# Setting the biaxial strain in the (001) plane for a given density of CrMoN2 (Pmm2)

It is to be determined at which biaxial strain in the (001) plane a density of 8.361 g/cm³ ± 0.009 g/cm³ is obtained for CrMoN2 (Pmm2). PBEsol calculations are run in VASP for this. No settings other than -1.5, -1, -0.5 and 0 % are accessible for the runs.

At 0 %, a value of 8.188 g/cm³ is found in the first run. Because stretching a crystal usually lowers its density, a value that is too low indicates on which side the next setting should lie. The setting −0.5 % was taken and yielded 8.245 g/cm³. A straight line through the last two runs reaches the target at about −1.52 %. The nearest available setting, −1.5 %, gives 8.359 g/cm³. With this, the target of 8.361 g/cm³ is met within the tolerance, and the search is ended.